I wanted the share of Sn replaced by Si at which Sn (diamond) has a transverse speed of sound of 3.4 km/s, to within 0.2 km/s. To find it, I ran PBEsol in VASP 6.6.1. I have 0, 37.5, 50, 87.5 and 100 % to choose from when setting up runs, and nothing in between.

The first run, at 0 %, gives 2.0 km/s.

Since the starting setting was already an extreme one and the result was too low, I could only move in one direction. The next run, with 37.5 %, gives 2.5 km/s.

Not far enough yet, so the next run is further along at 50 %, which gives 2.9 km/s.

Still short of the target in the same direction. At 100 % the result is 5.1 km/s.

The results at 50 % and 100 % fall on either side of the target. A run at 87.5 % gives 4.1 km/s.

I stopped here without a setting that works. The neighbours 50 % and 87.5 % give results on either side of 3.4 km/s, and neither falls within the tolerance. 50 % comes closest with 2.9 km/s. Interpolating linearly between them gives about 66 %.

Below is the full list of runs, in the same order as I carried them out.

```
share replaced (%)  transverse speed of sound (km/s)
0                                                2.0
37.5                                             2.5
50                                               2.9
100                                              5.1
87.5                                             4.1
```